Search for a target mean nearest-neighbour distance among crystals that contain tungsten

I look among 10 crystals that contain tungsten for one with a mean nearest-neighbour distance of 1.8880 Å, to within 0.0400 Å. Each candidate is calculated in turn with PET-OMAD-S in UPET 0.3.1.

The mean atomic mass of each candidate, known before the search:

\begin{tabular}{lr}
\hline
candidate & mean atomic mass (u) \\
\hline
Ta4WMoC6 (P3m1) & 89.6 \\
ZrVW (Imma) & 108.7 \\
CdCuW2O8 (P2) & 56.0 \\
VWC (I-4m2) & 82.3 \\
WMo (P2\_1/m) & 139.9 \\
TiNbAl2W2C2 (P3m1) & 73.3 \\
WMo2TeO12 (Cm) & 43.5 \\
WMoN (R3m) & 97.9 \\
AlW6 (Fmmm) & 161.4 \\
ZrHfTa2W2 (Pmma) & 166.5 \\
\hline
\end{tabular}

Among crystals that contain tungsten, a higher mean atomic mass has mostly gone with a larger mean nearest-neighbour distance in earlier results, so I let the mean atomic mass guide my choice.

The first crystal I calculate is WMo2TeO12, with a mean nearest-neighbour distance of 1.8181 Å.

Too low, so next a crystal with a higher mean atomic mass: CdCuW2O8, at 56.0 u. It gives 1.8898 Å.

This crystal meets the target of 1.8880 Å, and the search is over.